Out of 10 crystals of space group R-3 that contain oxygen, we want the one with a band gap of 4.06 eV, within 0.10 eV. Candidates are calculated in turn with r2SCAN, using the unnamed plane-wave code. Before these calculations, the structures had been relaxed with PBE.

Here is the mean atomic mass of every candidate, which we know beforehand.

```
candidate  mean atomic mass (u)
Li2TaNbO6                    38
HfFeO3                       56
Li2TaVO6                     34
La2AlFeO6                    46
IrMo3O8                      51
Li2TaAsO6                    37
HfPdO3                       67
Li2TaPO6                     32
GaInO3                       47
HfNiO3                       57
```

The choice follows a trend seen for crystals of space group R-3 that contain oxygen. Earlier results show that a higher mean atomic mass mostly comes with a smaller band gap.

The first candidate is Li2TaVO6, and its band gap comes out as 1.64 eV.

Too low, which points to a lower mean atomic mass. Li2TaPO6, at 32 u, gives 4.01 eV.

That is close enough to 4.06 eV. This crystal is the answer, and the search took two runs.